At which strain along [100] under uniaxial stress does the uniaxial stress of WMoN2 (Pmm2) come to 5.695 GPa, within a tolerance of 1.000 GPa? Calculations with r2SCAN, carried out in VASP, are used to answer this. Runs were possible at -2, -1, +1 and +2 % only, and the discussion below is confined to these settings.

The search begins at -2 %, where the result is -12.798 GPa. At +1 %, the calculation gives 5.352 GPa. This setting was selected because the preceding value was too low and because more stretching needs more tensile stress. As this value is within the tolerance of the target, the search is concluded, having required two runs in total.